### Search among films with (11-20) faces that contain phosphorus for a crystal with a specified electron affinity

We searched 11 films with (11-20) faces that contain phosphorus for a crystal whose electron affinity equals 3.840 eV to within 0.050 eV, calculating one candidate at a time with HSE06@PBE in GPAW. Before the properties were calculated, each structure had been relaxed at the PBE level.

For each candidate, the band gap was already available from earlier calculations and is listed here.

| candidate | crystal structure | film | band gap (eV) |
|---|---|---|---|
| GaAlP2(11-20) | P3m1 | 9.7 Å | 2.39 |
| AlGaIn2P4(11-20) | P3m1 | 10.1 Å | 2.17 |
| Ga3AsP2(11-20) | P3m1 | 5.9 Å | 1.08 |
| InP(11-20) | wurtzite | 4.2 Å | 2.69 |
| AlGa2As2P(11-20) | P3m1 | 10.0 Å | 1.53 |
| AlGa2P3(11-20) | P3m1 | 3.9 Å | 2.78 |
| AlInAsP(11-20) | R3m | 6.2 Å | 1.12 |
| AlGa2AsP2(11-20) | P3m1 | 4.0 Å | 2.65 |
| GaInAsP(11-20) | R3m | 10.4 Å | 1.57 |
| AlGaInP3(11-20) | P3m1 | 8.0 Å | 2.09 |
| Al5B5P2N8(11-20) | – | 7 Å, P at the surface | 2.78 |

The choice was guided by earlier results for films with (11-20) faces that contain phosphorus, in which a larger band gap mostly went with a smaller electron affinity.

Starting with AlGa2As2P(11-20), we obtained 4.076 eV.

The next candidate, GaInAsP(11-20), was chosen for its larger band gap of 1.57 eV, because the previous value was too high. It gave 3.871 eV.

This value agreed with the target of 3.840 eV within the tolerance, and the crystal was taken as the one sought.